The biaxial strain in the (0001) plane required for a given mean nearest-neighbour distance of BaSr2P2O8 (R-3m)

This entry determines the biaxial strain in the (0001) plane at which BaSr2P2O8 (R-3m) attains a mean nearest-neighbour distance of 1.7905 Å, within a tolerance of 0.0007 Å. The calculations use SevenNet-l3i5+D3(BJ) and were run in SevenNet 0.13.0. It should be understood that results can be obtained solely at 0, +1.5, +3 and +4.5 %.

At 0 %, the starting point, the result is 1.7961 Å. A value that is too high at the extreme setting used first confines the search to one side. Accordingly, the next run is made at +1.5 % and gives 1.7919 Å.

Although the change moved toward the target, it fell short, so the search proceeds further, to +3 %. The result there is 1.7885 Å. Between the adjacent settings +1.5 % and +3 % the result passes the target of 1.7905 Å, yet neither falls within the tolerance. Interpolating linearly gives about +2.1 % as the point where the target would be reached. Of the two, +1.5 % comes closest, at 1.7919 Å.